Searching crystals that contain sodium for a wanted formation energy

Which of 8 crystals that contain sodium has a formation energy of -1.4935 eV/atom, within 0.0400 eV/atom? The formation energy was calculated with PBEsol in VASP, one candidate at a time. Previous calculations already provide the volume per atom for all candidates. They are collected in the table.

```
candidate             volume per atom (Å³)
NaHf2FeO6 (I-42m)                     12.0
Na2PdI6 (Fm-3m)                       35.4
Na3ICl2 (C2/c)                        25.6
Na2Br3 (R-3c)                         27.9
Na2GaH4ClO4 (P4/nmm)                  12.1
Na2MgSnSe3S (Cm)                      28.6
NaLiCo2O4 (Pmm2)                       9.4
NaSbSe2 (R-3m)                        25.3
```

Earlier data on crystals that contain sodium point the way here. Those with a larger volume per atom mostly show a higher formation energy.

The first candidate is NaHf2FeO6, whose formation energy comes out at -2.5506 eV/atom. The result lies below the target. We therefore moved to a larger volume per atom and tried Na2Br3 (27.9 Å³), which gives -1.1679 eV/atom. Drawing a straight line through the two most recent results gives a volume per atom of roughly 24.2 Å³. Among those left, NaSbSe2 (25.3 Å³) is nearest, and its result is -0.6327 eV/atom. Contrary to the rule of thumb, NaSbSe2 took the value further from the target. The volume per atom is evidently not the only factor, so the search carries on. Since the value is too high, the next candidate should have a smaller volume per atom. That is Na2GaH4ClO4, at 12.1 Å³, and it yields -1.5145 eV/atom. This crystal is the one we were looking for, so the search stops here.